Using PBEsol in VASP 6.6.1, we searched for the pressure giving a lattice parameter a of 3.549 Å for YTaO4 (P-4m2), to within 0.001 Å. The search was limited to the settings for which runs were possible, namely 0, 1.5, 3, 4.5 and 6 GPa.

The first run, at 4.5 GPa, gave 3.535 Å. The value was too low. Since pressure usually shortens the lattice parameters, the next run used 1.5 GPa, which gave 3.549 Å. It was within the tolerance, so the search stopped there.